A Debye temperature of 161.45 K, to within 20.00 K, is the aim of a search among 9 crystals of space group R3. Candidates are calculated one at a time with PBEsol in VASP. The mean atomic mass of each candidate is already known and is listed below.

```
candidate,mean atomic mass (u)
HfZn2SiO6,43
Al3BiO6,39
Co3IrSi4,60
Y2GaInO6,46
Au6AsPS6,106
ZrCdAu6Se6,133
Ni4Si3Ge,49
Ag3SBr,87
Lu2ScAlO6,52
```

Earlier results for crystals of space group R3 show that a higher mean atomic mass mostly goes with a lower Debye temperature. This is used to guide the choice.

For Ni4Si3Ge, taken first, the Debye temperature is found to be 386.84 K. Too high a value is obtained, so the search moves to a higher mean atomic mass. For Ag3SBr, with 87 u, the result is 170.78 K. This crystal matches the target of 161.45 K, and the search is stopped.